## The maximum gap near the Fermi level of CsGeI3 (R3m) as a function of share of I replaced by S

The goal is a maximum gap near the Fermi level of 0.975 eV for CsGeI3 (R3m), with a tolerance of 0.020 eV. We vary the share of I replaced by S and calculate each case with r2SCAN in VASP. The choice is restricted. Runs are possible at 0, 4.76, 8.33 and 16.67 %, and not at values in between.

Our first run is at 8.33 %. It yields 0.929 eV.
That is too low. One run does not show which way to go, so a second run follows at 4.76 %. It gives 0.988 eV.
This is within the tolerance of the target, so the search ends after two runs.
An interpolation between the runs puts the exact value of 0.975 eV at about 5.55 %.